The exercise asked which of 14 crystals that contain gallium had a volume per atom of 18.7 Å³, within 0.4 Å³. The volume per atom was calculated with PET-OMat-S in UPET, one candidate at a time.

The known mean atomic mass of each candidate is given below.

```
candidate     structure  mean atomic mass (u)
GaAlAs2            R-3m                 61.64
GaInB6Sb8          Amm2                 76.47
GaFe2Co           F-43m                 60.09
Y3Sc4GaN8            Pm                 39.27
AlGa7P8           P-4m2                 47.68
Al2Ga2Sb2AsP         Pm                 67.85
ScGaO3             C2/m                 32.54
Ga4FeIr3          Im-3m                113.92
YGa3N4            P-43m                 44.26
Al5Ga3As5N3          Cm                 47.54
Al2Ga6PN7            Cm                 37.58
Y4Sc2GaInN8          Cm                 46.38
YGaPt             P-62m                117.90
Ga5P4N             Imm2                 48.65
```

Earlier data on crystals that contain gallium showed a higher mean atomic mass mostly paired with a larger volume per atom. The next candidate was chosen with this in mind.

The search started with AlGa7P8. Its volume per atom was 20.9 Å³.

Being too high, the result led to the choice of ScGaO3, a crystal with a lower mean atomic mass of 32.54 u, which yielded 12.2 Å³.

A straight line through the last two results put the target at a mean atomic mass of about 43.85 u. Of the remaining candidates, YGa3N4 came nearest, at 44.26 u, and gave 13.3 Å³.

Since the value was below the target, the search moved to a higher mean atomic mass with Al5Ga3As5N3, at 47.54 u, which gave 19.0 Å³.

This crystal fell within the tolerance, so the search was complete after four runs.